Progress on screening crystals that contain silicon by Debye temperature

Among 12 crystals that contain silicon, we are looking for a Debye temperature of 584.05 K, within 10.00 K, calculating one candidate after another with PBEsol in GPAW.

The table gives the known mean atomic mass of each candidate.

| candidate | structure | mean atomic mass (u) |
|---|---|---|
| HfSiTe | P4/nmm | 111.39 |
| Si5Sn | P2_1/m | 43.19 |
| Si9Ge | I-4 | 32.54 |
| BaSiO3 | Amm2 | 42.68 |
| SiPbO3 | cubic perovskite | 56.66 |
| YTaSiGeO8 | I-4 | 41.55 |
| VMo2SiC4 | P3m1 | 39.87 |
| TiTaSi2 | P-6m2 | 71.25 |
| SiGe2Pb | Pmm2 | 95.14 |
| Mo2SiGe3 | Amm2 | 72.98 |
| Si2Ge3Sn | Cm | 65.46 |
| CoWSi2Ge2 | P4/mmm | 74.03 |

Among crystals that contain silicon, a higher mean atomic mass has mostly gone with a lower Debye temperature in earlier results, so that is our guide here.

The first candidate is SiGe2Pb, and it gives 256.48 K. That is too low, so we moved to a crystal with a lower mean atomic mass: Si9Ge, at 32.54 u. It gives 575.44 K. With that, we have found the crystal we wanted, and no further candidates need checking.